Calculations with PET-OMat-S in UPET were used to establish the pressure at which Ti2Al5Co (P4/mmm) attained a density of 4.03 g/cm³, with a tolerance of 0.01 g/cm³. The grid of settings comprised 0, 1.5, 3 and 4.5 GPa only.

The initial setting was 3 GPa, giving 4.14 g/cm³.

The value obtained so far was too high. Since pressure raises the density, the next run used 0 GPa, which gave 4.04 g/cm³. This agreed with the target of 4.03 g/cm³ within the tolerance, and no more runs were needed after two runs.